**Finding the pressure that gives Sr3SbN (Pm-3m) a target density**

Calculations with rev-vdW-DF2 in CP2K 2026.2 are used to find out at which pressure the density of Sr3SbN (Pm-3m) equals 4.969 g/cm³, to within 0.010 g/cm³. The set of settings for which runs can be carried out is fixed to 0, 1, 2 and 3 GPa.

Starting at 0 GPa, the calculation returns 4.694 g/cm³. The next setting follows from the fact that pressure raises the density. Since the value so far is too low, the run is made at 2 GPa, and the result is 4.884 g/cm³. The last two results define a straight line that reaches the target at about 2.9 GPa. Since the closest setting available is 3 GPa, the next run uses it and gives 4.972 g/cm³. With this result inside the tolerance, the workflow stops, having used three runs in total.